Which of 11 crystals of three elements has a minimum direct gap of 1.23 eV, within 0.08 eV? We calculate the minimum direct gap with HSEsol in VASP, one candidate at a time. All calculations start from structures previously relaxed with rev-vdW-DF2.

The table gives the known mean atomic mass of every candidate.

\begin{tabular}{lr}
\hline
candidate & mean atomic mass (u) \\
\hline
GaInS2 (Cm) & 62.17 \\
TiPtS4 (P2/m) & 61.86 \\
Ge2PBr (Pmn2\_1) & 64.03 \\
GeSnS4 (P-3m1) & 53.26 \\
GeSnO2 (Cm) & 55.83 \\
AlSiS (R-3m) & 29.04 \\
HgCdTe2 (C2/m) & 142.05 \\
PdPtSe4 (P2\_1/c) & 102.90 \\
GeSb2Te4 (R3m) & 118.08 \\
HgSnS2 (R3m) & 95.86 \\
GePbO2 (Cm) & 77.96 \\
\hline
\end{tabular}

We can use a trend from earlier results for crystals of three elements: those with a higher mean atomic mass mostly show a smaller minimum direct gap. First, GeSb2Te4 is calculated, with a result of 0.44 eV. Because the last result is too low, the next choice is GePbO2, a crystal with a lower mean atomic mass (77.96 u). It gives 2.39 eV. From a straight line through the two most recent results, the target corresponds to a mean atomic mass of about 101.83 u. The closest remaining crystal is PdPtSe4 (102.90 u), with a result of 1.28 eV. This crystal meets the target within the tolerance, and no further candidates need to be checked.